Suppose we need a band gap of 2.5 eV, within 0.1 eV, and have 12 crystals that contain germanium to choose from. Using B3PW91 in PySCF 2.15.1, we calculate the band gap of one candidate after another. The structures themselves were relaxed with PBEsol, not with the method used for the values. Here are the candidates with their known mean atomic mass:

```
candidate	structure	mean atomic mass (u)
Si3Ge5	P-43m	55.93
Ge2TeS	Cm	76.23
SiGe3	P-4m2	61.49
Li2GeN2	I4/mmm	22.90
GeO2	rutile	34.88
SiGe	P3m1	50.36
Si3Ge5	R3m	55.93
Si2Ge	P-3m1	42.93
SiGe3	P-6m2	61.49
Si3Ge3SnC	Cm	54.11
SiGe2	C2/m	57.78
Si3Ge	R3m	39.22
```

Earlier results show a rule for crystals that contain germanium: if the mean atomic mass is higher, the band gap is mostly smaller. The choice follows this rule.

1. First comes Si3Ge: 1.6 eV.
2. Too low. We pick a crystal with a lower mean atomic mass, Li2GeN2 (22.90 u), and get 2.5 eV.

That matches 2.5 eV closely enough, and we have found our crystal.